Using VASP 6.6.1 with PBE, we calculate the Young's modulus of 10 crystals that contain lead, one at a time, looking for a value of 90.78 GPa within 2.00 GPa. Earlier calculations have already provided the volume per atom for all the candidates, which are listed here.

\begin{tabular}{lrr}
\hline
candidate & structure & volume per atom (Å³) \\
\hline
MgPb2Se3 & P-3m1 & 26.96 \\
NiPtRh2Pb8 & P422 & 23.13 \\
Pb4Se3S & Pm-3m & 29.40 \\
SnPb2SeS2 & Cm & 27.50 \\
HfTiPb2O6 & P4mm & 13.85 \\
Ba2ZrPbO6 & P4/mmm & 15.77 \\
Ti2SnPbO6 & R-3 & 15.92 \\
SnPbSe2 & R-3m & 28.93 \\
Pb4TeSeS2 & P2/m & 29.82 \\
CaPbS2 & P4/mmm & 25.37 \\
\hline
\end{tabular}

Earlier results for crystals that contain lead show that those with a larger volume per atom mostly have a lower Young's modulus, and we use this to guide the choice. For MgPb2Se3, the first candidate, the calculated Young's modulus is 66.92 GPa. This is too low, so the next candidate should have a smaller volume per atom: NiPtRh2Pb8, with 23.13 Å³. It gives 67.53 GPa. Since the value is too low, we try Ba2ZrPbO6, whose volume per atom is smaller at 15.77 Å³. The result is 190.21 GPa. The value lies above the target, and the next choice is therefore Ti2SnPbO6, with a larger volume per atom of 15.92 Å³. Its result is 91.22 GPa. The target of 90.78 GPa is met within the tolerance, so this is the crystal we wanted.